Screening crystals of three elements for a target mean nearest-neighbour distance

Which of 8 crystals of three elements has a mean nearest-neighbour distance of 2.1024 Å, within 0.0200 Å? The mean nearest-neighbour distance is calculated with PET-OMat-S in UPET, one candidate at a time. Known values of mean atomic mass for the candidates are as follows.

| candidate | structure | mean atomic mass (u) |
|---|---|---|
| La2In8Rh | P4/mmm | 118.1 |
| Si2GeN4 | I-42d | 26.4 |
| Mn3CuAs2 | P4mm | 63.0 |
| Ga7As3P4 | R3m | 59.8 |
| SiGeSn | Cm | 73.1 |
| Ti4Co7Ge6 | Im-3m | 61.2 |
| NiRhRu | I4mm | 87.6 |
| Zr2Nb3N5 | I4/mmm | 53.1 |

Among crystals of three elements, earlier results show that a higher mean atomic mass mostly goes with a larger mean nearest-neighbour distance, and the choice follows this.

For La2In8Rh, the first candidate, the mean nearest-neighbour distance is 3.1031 Å.

With the value too high, Zr2Nb3N5 is tried next for its lower mean atomic mass of 53.1 u. Result: 2.2259 Å.

Too high. Turning to a lower mean atomic mass, the next candidate is Si2GeN4 (26.4 u), which gives 1.7689 Å.

Between 26.4 u and 53.1 u is where the mean atomic mass of the wanted crystal should lie, judging by the results so far and the rule used for the search. No untried candidate lies in that range, so the search ends without a result. The closest value, 2.2259 Å, belongs to Zr2Nb3N5.